Out of 16 crystals of three elements, we wanted the one whose mean nearest-neighbour distance is 3.0757 Å, give or take 0.0400 Å. Each candidate was calculated in turn with vdW-DF-C09, using SIESTA. The mean atomic mass of every candidate was known beforehand. Here it is:

| candidate | structure | mean atomic mass (u) |
|---|---|---|
| MgZnAg2 | Heusler | 76.4 |
| Ba3Al2Pb2 | Immm | 125.8 |
| Ca3PbSe4 | Pm-3m | 80.4 |
| Bi4Se3S3 | P2/m | 116.9 |
| SrZrO3 | P4/mbm | 45.4 |
| GaSbTe3 | R3m | 114.9 |
| In2SbP | P3m1 | 95.6 |
| VCrS4 | P-6m2 | 38.5 |
| Ga2Ge2Te5 | P-3m1 | 102.5 |
| ZnGeO3 | R3m | 37.2 |
| In2Cu3Bi | Amm2 | 104.9 |
| Sn3Se2S4 | C2/m | 71.4 |
| MgFe2O4 | Cmcm | 28.6 |
| CsPbCl3 | cubic perovskite | 89.3 |
| Mg3TeSe2 | I-4m2 | 59.7 |
| Bi4Se5S | Pm | 126.3 |

Among crystals of three elements, a higher mean atomic mass has mostly gone with a larger mean nearest-neighbour distance in earlier results. I used that to guide the choice. I started with Ga2Ge2Te5, which gives 2.8466 Å. Since the value falls short, the next candidate is Ba3Al2Pb2, whose mean atomic mass of 125.8 u is higher. The result is 3.0920 Å. This crystal is the answer, since its result is within the tolerance of the target.